This section shows how the pressure needed for a lattice parameter a of 2.860 Å in MoC (WC type) can be found by calculation. We accept a deviation of 0.003 Å and use r2SCAN in the unnamed plane-wave code. Only the settings 0, 5, 10, 15 and 20 GPa are available for the calculations.

Our starting point is 0 GPa, which gives 2.911 Å. The current value is too high. From physics we expect the following: pressure usually shortens the lattice parameters. Following this, we continue with 10 GPa and obtain 2.883 Å. Assuming a straight line through the two most recent points, we expect the target at about 18.2 GPa. The run at 20 GPa, the nearest available setting, gives 2.858 Å. Since this value is close enough to the target of 2.860 Å, the search is complete. It took three runs.